The task is to find which of 12 films that contain gallium has an ionisation energy of 5.378 eV, within 0.050 eV. For this, the ionisation energy of one candidate after another is calculated with HSE06@PBE, using GPAW. The crystal structures used here had been relaxed beforehand with a different method, PBEsol. Earlier calculations have provided the band gap of all candidates. They are collected in the following table.

\begin{tabular}{lrrr}
\hline
candidate & crystal structure & film & band gap (eV) \\
\hline
GaBP2(11-20) & P3m1 & 5.2 Å & 0.7 \\
AlGa2Sb3(010) & Imm2 & 19.5 Å & 1.0 \\
Ga5InAs6(10-10) & P31m & 12.1 Å & 1.8 \\
GaIn3As2P2(010) & Cm & 4.2 Å & 2.3 \\
GaInN2(010) & Pmc2\_1 & 5.8 Å & 1.8 \\
Al2GaInN4(11-20) & P3m1 & 8.1 Å & 2.4 \\
GaIn2P3(11-20) & P3m1 & 8.1 Å & 2.0 \\
Al4Ga2Bi3Sb3(11-20) & – & 9 Å, Bi at the surface & 1.0 \\
Al2GaP3(100) & Imm2 & 3.9 Å & 3.0 \\
Ga3AsP2(010) & Imm2 & 5.8 Å & 0.7 \\
Ga2Se3(010) & – & 12 Å, Se at the surface & 2.1 \\
Al2Ga3AsP4(010) & Cm & 7.8 Å & 1.9 \\
\hline
\end{tabular}

Among films that contain gallium, a larger band gap has mostly been found together with a higher ionisation energy in earlier results. The search is guided by this rule. A value of 5.890 eV is obtained for Al2Ga3AsP4(010), the first candidate. This result is too high, so a crystal with a smaller band gap is chosen next: AlGa2Sb3(010), whose band gap is 1.0 eV. It gives 4.859 eV. A larger band gap should bring the value up, so Ga5InAs6(10-10) is chosen, with 1.8 eV. Its result is 5.410 eV. With this crystal the target is reached, so no further candidates need to be calculated.